Among 14 crystals that contain cobalt, we seek one whose band gap on the k-point mesh is 1.35 eV, to within 0.10 eV. Each candidate is calculated in turn with PBE+U, using VASP 6.6.1. Gaps under 0.1 eV are given as zero. We have at our disposal the mean atomic mass of each candidate, listed in the table below.

```
candidate	structure	mean atomic mass (u)
EuCo4Ni6Si2	P4/nmm	61.23
Rb3NaCo2F8	P-3m1	39.23
LaMn6CoO12	C2/m	35.97
LiMn2CoO6	C2/m	27.17
CrAl2CoO6	R3	26.09
CaCo3Ge4O12	C2	34.97
LiTi2CoF11	C2/m	24.71
MnCoGe2O6	C2/c	35.51
Eu3Ga2Co6	Im-3m	86.27
K2NaCoF6	I4/mmm	27.41
GdCo9Ge2	I4_1/amd	69.41
K2Co3PdO6	C2/m	38.12
TlCo5F12	Cmmm	40.39
Gd2In8Co	P4/mmm	117.45
```

Earlier results for crystals that contain cobalt show that those with a higher mean atomic mass mostly have a smaller band gap on the k-point mesh. This guides the choice of the next candidate.

1. The search starts at K2Co3PdO6, whose calculated band gap on the k-point mesh is 1.19 eV.
2. As the result is too low, we proceed to CaCo3Ge4O12, whose mean atomic mass of 34.97 u is lower. The calculation gives 1.85 eV.
3. The result exceeds the target. We therefore turn to LaMn6CoO12, whose mean atomic mass is higher at 35.97 u, and obtain 0.00 eV.
4. The value lies below the target, which points to a crystal with a lower mean atomic mass. For MnCoGe2O6, with 35.51 u, the result is 1.28 eV.

The result matches the target of 1.35 eV within the tolerance, so this is the crystal we were looking for.